For Zr3HfO8 (P-4m2), which strain along [001] under uniaxial stress gives a minimum direct gap of 4.096 eV, within 0.010 eV? I find out by running PBE calculations in VASP. Keep in mind that the calculations cover just -3, -2, -1 and 0 %. Values in between were not computed.

I begin with −3 %, which yields 3.902 eV.

Too low on the first run, at a setting that cannot be pushed further: so the remaining candidates all lie on one side. The next run uses −1 % and gives 4.096 eV. That is close enough to 4.096 eV, and the search ends.